A worked search: the volume per atom of crystals of space group Cmce

In this example we had 8 crystals of space group Cmce and wanted to find one with a volume per atom of 16.3 Å³, within 0.2 Å³. We calculated the volume per atom with PBE+U in VASP 6.6.1, one candidate at a time.

To guide the search, we used the mean atomic mass, which was already known for all candidates. The table below gives it.

| candidate | mean atomic mass (u) |
|---|---|
| Eu5Ge2Bi2 | 147.0 |
| Ca4Cr2O7 | 28.9 |
| Mn2Fe3O8 | 31.2 |
| Ca4Mn2O7 | 29.4 |
| Cd4Co2O7 | 52.3 |
| V2MnNi2O8 | 30.9 |
| CsCaMnO3 | 46.0 |
| Lu2FeO4 | 67.1 |

From earlier results we knew that, for crystals of space group Cmce, the volume per atom mostly rose with the mean atomic mass. So when we needed a larger volume per atom, we looked at candidates with a higher mean atomic mass. The search started with Cd4Co2O7. The calculation gave 12.4 Å³. The result was below the target. We therefore picked Lu2FeO4, with a higher mean atomic mass of 67.1 u, and got 12.6 Å³. Since the value was too low, the next candidate needed a higher mean atomic mass. We took Eu5Ge2Bi2 (147.0 u), which gave 33.5 Å³. After three runs, the search ended without finding the crystal. The results, together with the rule we followed, put its mean atomic mass between 67.1 u and 147.0 u. None of the remaining candidates lay in that window. The nearest value we obtained was 12.6 Å³, for Lu2FeO4.